For NbCoGe (half-Heusler), the share of Ge replaced by Si was sought at which the density equalled 6.93 g/cm³ to within 0.07 g/cm³. All runs used PBEsol in GPAW. Runs were possible only at 0, 25, 50, 75 and 100 %.

The starting point was 25 %. The result was 7.95 g/cm³. The first value was above the target. A probe at 0 % was made next and yielded 8.29 g/cm³. The value moved away from the target, so the direction was reversed. At 50 % the result was 7.61 g/cm³. The result moved toward the target without reaching it. The search continued to 75 %, which gave 7.25 g/cm³. A straight line through the last two runs reached the target at about 97 %. The nearest available setting was 100 %, which gave 6.89 g/cm³. The target of 6.93 g/cm³ was met at 100 %, with 6.89 g/cm³, after five runs.